Which of 14 crystals of four elements has a volume per atom of 26.50 Å³, to within 0.60 Å³? We calculate the volume per atom for one candidate at a time, using LDA in SIESTA.

The table below lists the mean atomic mass of each candidate, which is already known.

```
candidate     structure  mean atomic mass (u)
K8Si3SnO12           Pm                  29.5
ReMoSeS3           P3m1                  76.2
Zn2Cd3Hg3Se8       Cmm2                 106.3
TiReMo2Te8        P-6m2                 120.6
Ta3Nb2VN6            P3                  72.0
Ga4Tl4Se5S3        P3m1                  99.2
Hf2Ti2NbN5          R3m                  61.6
Zn2GeSnAs4          I-4                  77.7
ScSbTe2S            R3m                  90.8
Ge2Sn2Se3S           Pm                  81.5
Hf2Ti2TaN5          R3m                  70.4
GaCu2BiO4         P-3m1                  58.7
ScPbSe2I          I-4m2                 107.4
GaAgTeSe            R3m                  96.0
```

Earlier results for crystals of four elements show that those with a higher mean atomic mass mostly have a larger volume per atom. We use this to guide our choice.

We begin with Ga4Tl4Se5S3, which gives a volume per atom of 25.40 Å³. Too low. Following the rule of thumb, we move to a higher mean atomic mass and try Zn2Cd3Hg3Se8 (106.3 u), which gives 26.35 Å³. This lies within the tolerance, so we have found our crystal after two runs.